### Al2InAs2P (I-4m2): setting density by pressure

This search looks for the pressure at which the density of Al2InAs2P (I-4m2) comes to 3.976 g/cm³, to within 0.006 g/cm³. SevenNet-0 calculations, run in SevenNet. Runs are possible only at 0, 0.5, 1 and 2 GPa.

At 0.5 GPa the result is 4.008 g/cm³. Current result: too high. Because pressure raises the density, 0 GPa is the setting to try next. The run gives 3.978 g/cm³. This result is close enough to 3.976 g/cm³, and the search ends.